### Searching crystals that contain aluminium for a target minimum direct gap

Among 10 crystals that contain aluminium, I look for a minimum direct gap of 6.64 eV within 0.20 eV. Each candidate is calculated in turn with HSE06@PBE in GPAW 26.7.0. The structures used here had been relaxed beforehand with PBE, a different method. I use the known mean atomic mass of the candidates, given below, to guide the search.

| candidate | structure | mean atomic mass (u) |
|---|---|---|
| Al4As3P | I-42m | 45.5 |
| Y3Al3In2N8 | Pm | 43.1 |
| Al2GaInO6 | P-6m2 | 33.5 |
| Al5InP6 | Cm | 36.3 |
| Al5GaAs6 | P31m | 54.5 |
| Al2InSbAs2 | Cm | 73.4 |
| AlGa2P3O12 | C2 | 25.1 |
| AlNO4 | P3_121 | 17.5 |
| AlGa7As7P | Cm | 66.9 |
| LaYAl2O6 | I-42m | 37.8 |

I guide the selection by a trend seen in earlier results for crystals that contain aluminium: a higher mean atomic mass mostly comes with a smaller minimum direct gap. Al2InSbAs2 is calculated first and gives 1.23 eV. Since the value is too low, the next candidate should have a lower mean atomic mass. I take Al2GaInO6 (33.5 u), which yields 3.40 eV. The result falls short of the target. I therefore choose AlNO4, whose mean atomic mass is lower at 17.5 u, and obtain 7.62 eV. From a linear estimate based on the last two results, I expect the target near a mean atomic mass of 21.2 u. The nearest remaining candidate is AlGa2P3O12, at 25.1 u, which yields 6.67 eV. This crystal is the one sought, as its value is close enough to 6.64 eV to meet the tolerance.